# Screening of silicon vacancies in crystals that contain tin for a specified defect formation energy

The aim was to find, among 8 silicon vacancies in crystals that contain tin, a crystal whose defect formation energy equals 1.22 eV to within 0.08 eV. Each candidate was calculated in turn using PET-OMat-S in UPET 0.3.1. Prior calculations have established the outward shift of the neighbours of all the candidates, and we summarise them as follows.

| candidate | crystal structure | defect | mean outward shift of neighbours (Å) |
|---|---|---|---|
| SnGeSiC | R3m | Si vacancy, cell of 27 atoms | 0.048 |
| Si4Ge5Sn | R3m | Si vacancy (site 2 of 4), cell of 29 atoms | -0.155 |
| Si4Ge3Sn | P3m1 | Si vacancy (next to 4 Si), cell of 31 atoms | -0.103 |
| Si5Sn | P3m1 | Si vacancy (site 2 of 5), cell of 23 atoms | -0.189 |
| SiGe3Sn2 | P3m1 | Si vacancy (next to 4 Sn), cell of 35 atoms | -0.374 |
| SnSiO4 | P-42_1m | Si vacancy, cell of 23 atoms | 0.136 |
| Si8Ge3Sn | P3m1 | Si vacancy (site 3 of 8), cell of 35 atoms | -0.475 |
| Si3Ge3Sn2 | Cm | Si vacancy (site 3 of 3), cell of 31 atoms | -0.326 |

Among silicon vacancies in crystals that contain tin, earlier results show that a larger outward shift of the neighbours generally goes with a higher defect formation energy. This trend guided the choice of candidates. For the first candidate, the Si vacancy in Si3Ge3Sn2, the calculation gave 1.66 eV. To lower the value, a candidate with a smaller outward shift of the neighbours was selected. The Si vacancy in SiGe3Sn2, with -0.374 Å, gave 1.27 eV. This crystal thus satisfies the target of 1.22 eV and concludes the search.